The target here is a density of 4.918 g/cm³ for Cd6SeS5 (Cm), accepted within 0.005 g/cm³. Runs at different values of the biaxial strain in the (001) plane are calculated with PBEsol in VASP until one meets it. Runs are available only at the following settings: 0, +1, +2 and +3 %.

At 0 %, the first calculation gives 4.986 g/cm³. A result that is too high can be corrected with a known relation, namely that stretching a crystal usually lowers its density. Following it, the search continues at +1 %, which gives 4.950 g/cm³. From the last two runs, a linear estimate puts the target at about +1.9 %. The run is made at +2 %, the nearest available setting, and gives 4.918 g/cm³. That is close enough to the target of 4.918 g/cm³, and the search stops after three runs.